Which of 9 crystals of space group R-3m has an effective hole mass of 1.178 mₑ, within 0.070 mₑ? The effective hole mass is calculated with PBEsol in Quantum ESPRESSO 7.5, one candidate at a time.

From previous calculations, the minimum direct gaps of the candidates are:

<table>
<tr><th>candidate</th><th>minimum direct gap (eV)</th></tr>
<tr><td>Cu3AgO2</td><td>0.8</td></tr>
<tr><td>CdPb3S4</td><td>0.5</td></tr>
<tr><td>SrCa3O4</td><td>3.7</td></tr>
<tr><td>Cs4NbGaCl12</td><td>0.7</td></tr>
<tr><td>ScAgS2</td><td>1.6</td></tr>
<tr><td>Ge2Pb3Te5</td><td>0.5</td></tr>
<tr><td>Sr3P2O8</td><td>5.8</td></tr>
<tr><td>MgPbSe2</td><td>0.8</td></tr>
<tr><td>CaP2C</td><td>0.7</td></tr>
</table>

To choose among the candidates, we use what earlier results show for crystals of space group R-3m: a larger minimum direct gap mostly comes with a larger effective hole mass. We start with ScAgS2. Its effective hole mass comes out as 0.309 mₑ. That is below the target, so the next candidate has a larger minimum direct gap: SrCa3O4, at 3.7 eV. It gives 0.823 mₑ. A linear estimate through the last two points gives a minimum direct gap of about 5.2 eV. The remaining crystal closest to that is Sr3P2O8, at 5.8 eV. It comes out at 1.963 mₑ. After three runs, the search ends without a match. The results so far, together with the rule that guided the search, place the wanted minimum direct gap between 3.7 eV and 5.8 eV, but none of the untried candidates falls in that range. The closest result was that of SrCa3O4, at 0.823 mₑ.